Which of 12 crystals of space group R-3m has a formation energy of −2.9165 eV/atom, within 0.0900 eV/atom? We calculate the formation energy with PBE in CP2K 2026.2, one candidate at a time.

For every candidate, the mean atomic mass is already known. The table lists it.

| candidate | mean atomic mass (u) |
|---|---|
| Al2PCl | 30 |
| Ca2Cd3Si | 74 |
| NbMo3 | 95 |
| HfSiO4 | 45 |
| Li4InAuSn2 | 72 |
| Hf3Nb2N5 | 79 |
| Sc2BiP | 82 |
| Li4InAuPb2 | 94 |
| HfSnO4 | 60 |
| Y2ScAlN4 | 38 |
| Li4InAuGe2 | 61 |
| Zr4HfC2N3 | 61 |

Earlier results tell us something helpful about crystals of space group R-3m: those with a higher mean atomic mass mostly have a higher formation energy. We let this guide the search.

We start with HfSnO4. The calculation gives −2.3732 eV/atom.

Too high. The next candidate should have a lower mean atomic mass, so we take HfSiO4, at 45 u, and get −2.9020 eV/atom.

This lies within the tolerance, so the search ends with this crystal.